**Search over thickness of a hydrogen-capped film with (110) faces for a given ionisation energy in GeSn (zinc blende)**

This section looks for the thickness of a hydrogen-capped film with (110) faces at which the ionisation energy of GeSn (zinc blende) is 4.703 eV, within 0.020 eV. All runs use optB88-vdW in CP2K. Structures used here come from an earlier relaxation with PBE. Calculations can be carried out only at the following settings: 4.4, 6.6, 8.8 and 11 Å.

A first run at 6.6 Å yields 4.880 eV. A second run at 8.8 Å is needed, as the value is too high and one point does not show the direction. It gives 4.760 eV. Right direction, but not far enough yet. At 11 Å, further along, the result is 4.701 eV. Here the result falls within the tolerance, which concludes the search.